**The effective hole mass of crystals of space group P3m1: a targeted search**

The aim is to find, among 12 crystals of space group P3m1, a crystal whose effective hole mass is 0.232 mₑ to within 0.020 mₑ. Candidates were calculated one after another using LDA in Quantum ESPRESSO 7.5. Before these calculations, all structures were relaxed with PBEsol.

For each candidate, the minimum direct gap has already been calculated. These values are collected below.

| candidate | minimum direct gap (eV) |
|---|---|
| Al2Ga3InN6 | 0.90 |
| Zn6BeHgS8 | 1.09 |
| ZnCdSe2 | 0.48 |
| Zn2BeCd3S6 | 1.25 |
| ScAl3N4 | 2.95 |
| ScAl2InN4 | 1.70 |
| YAlIn2N4 | 0.85 |
| GeC5 | 2.57 |
| Y3Al2InN6 | 1.23 |
| Zn6CdHgS8 | 0.68 |
| CaZn2Cd3S6 | 1.23 |
| MgZn6HgS8 | 0.96 |

For crystals of space group P3m1, earlier results indicate that the effective hole mass is mostly larger where the minimum direct gap is larger. The choice of candidates follows this tendency.

1. Starting with Al2Ga3InN6, the result is 0.577 mₑ.
2. The next candidate is ZnCdSe2, selected for its smaller minimum direct gap of 0.48 eV, since the previous value was too high. Its result is 0.156 mₑ.
3. The last two results define a straight line. It reaches the target at a minimum direct gap of about 0.56 eV. Among those left, Zn6CdHgS8 is closest, at 0.68 eV, and gives 0.407 mₑ.

With three runs completed, the search is closed without a result. The wanted crystal is expected to have a minimum direct gap somewhere between 0.48 eV and 0.68 eV, according to the results and the rule followed throughout, and no untried candidate meets this condition. The closest value was 0.156 mₑ, found for ZnCdSe2.